At which biaxial strain in the (100) plane does the density of WMo4S10 (Cm) reach 5.407 g/cm³, within 0.010 g/cm³? Runs with GFN1-xTB in tblite 0.8.0 answer this. The available settings are 0, +1, +2 and +3 %. No other setting can be run.

Starting at 0 %, the result is 5.621 g/cm³.

It is known that stretching a crystal usually lowers its density. Because the current value is too high, the next run used +2 % and obtained 5.487 g/cm³.

By a straight line through the last two runs, the target lies at about +3.2 %. Taking the nearest setting, +3 %, the result is 5.413 g/cm³.

Since the result is within the tolerance, the search ends.

Each run mentioned above appears in the table below, listed in the order it was made.

| strain (%) | density (g/cm³) |
|---|---|
| 0 | 5.621 |
| 2 | 5.487 |
| 3 | 5.413 |